The goal is a lattice parameter a of 3.9691 Å for Pd (fcc), with a tolerance of 0.0010 Å. We vary the share of Pd replaced by Pt and calculate each case with SevenNet-l3i5 in SevenNet. Not every setting can be computed. The runs are limited to 0, 25, 50, 75 and 100 %.

A first calculation at 0 % gives 3.9547 Å. The opening run, at one extreme of the settings, fell short of the target. Because of this, only settings on one side are left. We try 50 % next and obtain 3.9610 Å. The change helped, yet the target is still ahead. The next run, at 100 %, yields 3.9771 Å. Following the straight line through the last two runs leads to about 75 %. So the next run is at 75 %, which yields 3.9688 Å. The result lies within the tolerance, so no further runs are needed.